### Share of Cu replaced by Ag as a route to a target lattice parameter a in CuI (zinc blende)

For CuI (zinc blende), the aim is a lattice parameter a of 6.4476 Å, within 0.0300 Å, and the share of Cu replaced by Ag needed for it is sought through calculations with PET-OMAD-S in UPET. Runs could be performed at 0, 25, 75 and 100 % and at no other settings.

A first calculation at 75 % gives 6.3337 Å.
Too low as it stands, the result leaves the direction open, so the next run is placed at 100 %. It gives 6.4639 Å.
Since this is within the tolerance of the target value, the search was complete after two runs.
By interpolation, the value would be exactly 6.4476 Å at about 96.9 %.